Search over biaxial strain in the (001) plane for a wanted density of Sr2HfSnO6 (C2/m)

For Sr2HfSnO6 (C2/m), the biaxial strain in the (001) plane was sought at which the density equals 6.574 g/cm³, within 0.010 g/cm³. The answer was obtained from PBE calculations in SIESTA. Calculations are restricted to the settings -1, 0, +1 and +2 %, and no others can be run.

The search was started at 0 %, where 6.744 g/cm³ was obtained.

Because the result so far was too high and stretching a crystal usually lowers its density, +2 % was chosen next. It gave 6.573 g/cm³. This agrees with the target of 6.574 g/cm³ within the tolerance. In total, two runs were made.